Among 10 crystals of three elements, which one has a transverse speed of sound of 2.83 km/s, to within 0.05 km/s? Each candidate is calculated in turn with PET-OMat-S, using UPET. The following table gives the known mean atomic mass for each candidate.

| candidate | structure | mean atomic mass (u) |
|---|---|---|
| Co3SiGe | Cmcm | 55.50 |
| FeCoNi | Imm2 | 57.82 |
| VSnS4 | Cmmm | 49.65 |
| AgGaS2 | I-42d | 60.43 |
| Na2AgN | P4/mmm | 41.96 |
| LiGaTe2 | I-42d | 82.97 |
| Cu3AsSe4 | P-43m | 72.68 |
| AlCoCu | P3m1 | 49.82 |
| ScIn3O6 | R3 | 48.54 |
| Ge2TeS | P4/mmm | 76.23 |

Previous work on crystals of three elements shows that a higher mean atomic mass mostly comes with a lower transverse speed of sound, which gives us a sensible order in which to try the candidates. First, VSnS4 is calculated, giving a transverse speed of sound of 2.93 km/s. The result is above the target, so we move to a crystal with a higher mean atomic mass. We choose AlCoCu (49.82 u), which gives 2.81 km/s. The target of 2.83 km/s is met within the tolerance, so this is the crystal we wanted.